Calculations at the r2SCAN+D3(BJ)-ATM level in the unnamed plane-wave code are used here to find, one by one, which of 8 crystals that contain molybdenum has an effective hole mass of 0.752 mₑ, within 0.010 mₑ. Listed here is minimum direct gap for the candidates, as found in earlier calculations.

```
candidate	minimum direct gap (eV)
WMoSe2S2 (P-6m2)	1.1
MoTeSe (R3m)	1.4
WMoO4 (P-6m2)	1.5
WMoSeS3 (P3m1)	1.6
MoS2 (R3m)	1.8
MoS2 (P6_3/mmc)	1.7
NbReMoS6 (Cm)	1.1
MoTeSe (Pnma)	1.2
```

For crystals that contain molybdenum, earlier results indicate that effective hole mass mostly falls where minimum direct gap is larger. The search uses this to pick candidates.

1. Starting with NbReMoS6, the calculation gives 0.887 mₑ.
2. Since the result is above the target, MoTeSe (Pnma) is chosen next for its larger minimum direct gap of 1.2 eV. Its result is 1.241 mₑ.
3. Against the rule of thumb, MoTeSe (Pnma) lands further from the target, which shows that minimum direct gap alone does not decide. The search continues. Since the result is too high, MoS2 (R3m) is chosen next for its larger minimum direct gap of 1.8 eV, and it gives 0.748 mₑ.

Being within the tolerance, this crystal concludes the search.